The question is which of 14 films with (001) faces has an electron affinity of 5.3 eV, within 0.2 eV. We calculate the electron affinity one candidate at a time with PBEsol in VASP 6.6.1. For each candidate, the mean nearest-neighbour distance from earlier calculations is listed below.

| candidate | crystal structure | film | mean nearest-neighbour distance (Å) |
|---|---|---|---|
| SnO2(001) | rutile | 6.4 Å | 1.9899 |
| IrSi(001) | P2_13 | 4.7 Å | 2.3950 |
| LiBr(001) | – | 14 Å, Li at the surface | 2.6490 |
| MgSnS2(001) | – | 10 Å, Sn at the surface | 2.5791 |
| LuNbO4(001) | P2/c | 7.8 Å | 1.9279 |
| CdSb(001) | Pbca | 4.3 Å | 2.7339 |
| CaTiO3(001) | Pnma | 8.0 Å | 1.9605 |
| Ti3Se2O4(001) | – | 7 Å, Se at the surface | 2.0356 |
| TaNO(001) | P2_1/c | 7.7 Å | 1.9538 |
| InCl(001) | – | 9 Å, In at the surface | 2.7901 |
| AgReO4(001) | I4_1/a | 11.3 Å | 1.8722 |
| Na2Li3Br5(001) | – | 14 Å, Na at the surface | 2.7009 |
| HfSnO4(001) | P2_1/c | 5.3 Å | 1.9704 |
| Sr2PdO3(001) | – | 13 Å, Sr at the surface | 2.1686 |

Among films with (001) faces, those with a larger mean nearest-neighbour distance mostly have a smaller electron affinity, judging by earlier results. That shapes which candidate we try.

For the first candidate, MgSnS2(001), the electron affinity is 3.7 eV.

We fell short, so the next pick has a smaller mean nearest-neighbour distance. That is Sr2PdO3(001), with 2.1686 Å, giving 2.6 eV.

The result for Sr2PdO3(001) moved away from the target, against the rule of thumb, so mean nearest-neighbour distance is clearly not the whole story. We carry on. We fell short, so the next pick has a smaller mean nearest-neighbour distance. That is AgReO4(001), with 1.8722 Å, giving 5.3 eV.

This is the crystal we were looking for, so the search stops after three runs.